Here we search for one setting. What strain along [001] under uniaxial stress brings the uniaxial stress of In3Ru (P4_2/mnm) to 2.49 GPa? We accept any result within 0.20 GPa. The runs use VASP with r2SCAN. Our choice is limited to -3, -1.5, +1.5 and +3 %. Any other setting is outside what we can compute.

Our starting point is +1.5 %. There the value is 1.22 GPa. We are too low at the moment. Recall that more stretching needs more tensile stress. This points us to +3 %, which gives 2.46 GPa. That is within the tolerance, so the search ends.